Searching among films with (11-20) faces for a given surface energy

The question is which of 8 films with (11-20) faces has a surface energy of 0.50 J/m² to within 0.03 J/m². The surface energy is obtained candidate by candidate from PBE calculations in the unnamed code. For reference, the table lists the mean nearest-neighbour distance of each candidate, taken from earlier calculations.

| candidate | crystal structure | film | mean nearest-neighbour distance (Å) |
|---|---|---|---|
| Ga2CO(11-20) | P3m1 | 8.3 Å | 1.9452 |
| WMoN2(11-20) | P3m1 | 4.4 Å | 1.9689 |
| Si3SnC2(11-20) | P3m1 | 7.0 Å | 1.9567 |
| LiCuS(11-20) | P6_3/mmc | 5.8 Å | 2.2626 |
| Ga4SbAsP2(11-20) | R3m | 10.2 Å | 2.4213 |
| InGaZnO4(11-20) | R3m | 6.7 Å | 1.9576 |
| CdHgTeS(11-20) | R3m | 8.9 Å | 2.5835 |
| Al2CS(11-20) | R3m | 8.7 Å | 2.0139 |

To decide which candidate to try, we rely on earlier results for films with (11-20) faces, in which those with a larger mean nearest-neighbour distance mostly have a lower surface energy.

Ga2CO(11-20) is calculated first, and its surface energy is 1.04 J/m². The value is too high. A larger mean nearest-neighbour distance should help, so we take LiCuS(11-20), whose mean nearest-neighbour distance is 2.2626 Å, and obtain 0.51 J/m². The search is thus finished after two runs, since this crystal is the one we set out to find.